Among 14 crystals that contain nitrogen, I looked for one with a density of 10.703 g/cm³ (within 0.300 g/cm³), calculating candidates one by one with SCAN in VASP 6.6.1.

The mean atomic mass is already known for all candidates:

```
candidate           mean atomic mass (u)
Ta2Nb3VN6 (P3)                        65
HfSn2N4 (P2_1/m)                      67
ScAl2InN4 (P2/m)                      34
Al3B3SbP2N3 (P31m)                    28
Ca2MgPN (P4/mmm)                      30
Ti2NbW3N6 (P3m1)                      69
In2PN (P3m1)                          69
AlN (wurtzite)                        20
MgHfN2 (R-3m)                         58
MgSiN2 (R3m)                          20
ZrHf2CN (R3m)                         95
Zr2Mo3N5 (R-3m)                       54
NaSiNO (R3m)                          20
NiN (zinc blende)                     36
```

For crystals that contain nitrogen, previous results indicate that the mean atomic mass and the density tend to rise together: where the mean atomic mass is higher, the density is mostly higher as well. This informs the order of candidates. Starting with Zr2Mo3N5, the result is 8.309 g/cm³. Since the result is below the target, I chose a crystal with a higher mean atomic mass, namely In2PN (69 u), which gave 5.635 g/cm³. For In2PN, the outcome departed from the target instead of approaching it, indicating that the mean atomic mass is only a rough guide. Since the result is below the target, I chose a crystal with a higher mean atomic mass, namely ZrHf2CN (95 u), which gave 10.845 g/cm³. This is the crystal in question, and the search ends after three runs.